One of 15 films that contain niobium is wanted with a density of states near the Fermi level of 0.715 states/eV per atom, within 0.020 states/eV per atom. Candidates are calculated one at a time with PBE, using GPAW 26.7.0. Previous calculations supply the starting point here, namely the mean nearest-neighbour distance of each candidate:

\begin{tabular}{lrrr}
\hline
candidate & crystal structure & film & mean nearest-neighbour distance (Å) \\
\hline
Nb2AsP(100) & Imm2 & 8.5 Å & 2.499 \\
TiNbO4(100) & I-4m2 & 3.9 Å & 1.882 \\
Nb2TeC(100) & Imm2 & 6.4 Å & 2.176 \\
TaNb5P6(010) & Imm2 & 15.1 Å & 2.499 \\
Nb2BP(11-20) & P6\_3/mmc & 6.7 Å & 2.280 \\
Nb3Te4(0001) & P6\_3/m & 3.7 Å & 2.735 \\
Hf2TaNbC4(010) & C2/m & 4.8 Å & 2.195 \\
NbAlC2(0001) & – & 9 Å, Al at the surface & 2.126 \\
NbMoC2(001) & – & 9 Å, Mo at the surface & 2.135 \\
NbSi2(0001) & P6\_422 & 11.0 Å & 2.590 \\
TaNbC2(11-20) & P-6m2 & 4.6 Å & 2.108 \\
Nb3V2Cr(010) & – & 14 Å, Cr at the surface & 2.622 \\
Hf5Nb3W2C10(11-20) & – & 8 Å, W at the surface & 2.151 \\
Ti3Ta2NbC6(100) & C2/m & 9.3 Å & 2.137 \\
Ta3NbC4(110) & P4/mmm & 9.0 Å & 2.141 \\
\hline
\end{tabular}

Among films that contain niobium, the mean nearest-neighbour distance and the density of states near the Fermi level tend to rise together in earlier results, so a larger mean nearest-neighbour distance points to a higher density of states near the Fermi level. This helps decide where to look.

First in line is NbSi2(0001), with a calculated density of states near the Fermi level of 0.794 states/eV per atom. Since the value is above the target, the search moves to a crystal with a smaller mean nearest-neighbour distance, namely Nb2AsP(100) (2.499 Å), which gives 0.710 states/eV per atom. That is within the tolerance, so this crystal is the one the search was looking for, found after two runs.